# Finding the shear strain between [110] and [001] that gives BaLiF3 (cubic perovskite) a target band gap

Using HSE06@PBE in GPAW 26.7.0, the shear strain between [110] and [001] was adjusted from run to run to bring the band gap of BaLiF3 (cubic perovskite) to 8.785 eV, within 0.006 eV. The calculations use structures previously relaxed with a different method, PBEsol. The available settings are limited to 0, +1.5, +3 and +4.5 %.

A first calculation at +1.5 % returns 8.862 eV. As the result exceeds the target and one run cannot indicate the way to go, a further calculation is done at +4.5 %, with a result of 8.784 eV. The value is accepted, being within the tolerance, and the search ends.